**Searching films with (0001) faces for a target electron affinity**

We screened 11 films with (0001) faces for an electron affinity of 2.797 eV, within 0.080 eV, by calculating one candidate at a time with PBE in SIESTA 5.4.2. The geometries were taken from an earlier relaxation with PBEsol.

Earlier calculations had provided the band gap for every candidate, as summarised in the following table.

<table>
<tr><th>candidate</th><th>crystal structure</th><th>film</th><th>band gap (eV)</th></tr>
<tr><td>Sc2O3(0001)</td><td>R-3c</td><td>7.1 Å</td><td>4.8</td></tr>
<tr><td>AlGaO3(0001)</td><td>R-3</td><td>8.8 Å</td><td>3.8</td></tr>
<tr><td>Si3N4(0001)</td><td>P6_3/m</td><td>4.4 Å</td><td>1.2</td></tr>
<tr><td>Ga2O3(0001)</td><td>R-3c</td><td>4.5 Å</td><td>2.5</td></tr>
<tr><td>MgTiO3(0001)</td><td>–</td><td>9 Å, Mg at the surface</td><td>3.7</td></tr>
<tr><td>GeSn(0001)</td><td>R-3m</td><td>7.1 Å, H-capped</td><td>0.3</td></tr>
<tr><td>CaMg2Sb2(0001)</td><td>P-3m1</td><td>22.4 Å</td><td>1.2</td></tr>
<tr><td>KMo3Te3(0001)</td><td>P6_3/m</td><td>9.1 Å</td><td>0.2</td></tr>
<tr><td>MgTi2SnO6(0001)</td><td>–</td><td>9 Å, Sn at the surface</td><td>2.9</td></tr>
<tr><td>Al8In2O15(0001)</td><td>–</td><td>11 Å, In at the surface</td><td>2.2</td></tr>
<tr><td>Al2O3(0001)</td><td>R-3c</td><td>17.4 Å</td><td>5.1</td></tr>
</table>

Earlier results for films with (0001) faces showed that those with a larger band gap mostly had a smaller electron affinity. This trend guided the choice of candidates.

The calculation for MgTiO3(0001), the first candidate, yielded 2.210 eV. This result was too low, so a crystal with a smaller band gap was taken next: Ga2O3(0001), with 2.5 eV, gave 3.648 eV. A linear estimate based on the last two results gave a band gap of about 3.2 eV. The candidate MgTi2SnO6(0001), with 2.9 eV, was closest and resulted in 2.767 eV. This crystal was accordingly the one sought, and no further candidates were examined after three runs.